Search among crystals of space group P6_3/mmc for a given density

Which of 9 crystals of space group P6_3/mmc has a density of 6.92 g/cm³, within 0.40 g/cm³? The density is calculated with PBE in VASP 6.6.1, one candidate at a time. Each candidate's mean atomic mass is known beforehand, as listed below.

```
candidate  mean atomic mass (u)
VRhBr2                       78
Ti3W2                       102
CdO2                         48
BaMo3                       106
Sb2As2C                      81
ScAl4                        31
Pt2Ru                       164
OsBr2                       117
WC                           98
```

Earlier results show a pattern for crystals of space group P6_3/mmc. Those with a higher mean atomic mass mostly also have a higher density, which guides the next pick.

First: BaMo3, with a density of 6.37 g/cm³. That is too low, so a crystal with a higher mean atomic mass is next: OsBr2, at 117 u. It gives 6.99 g/cm³. With this result the search is complete: this crystal meets 6.92 g/cm³.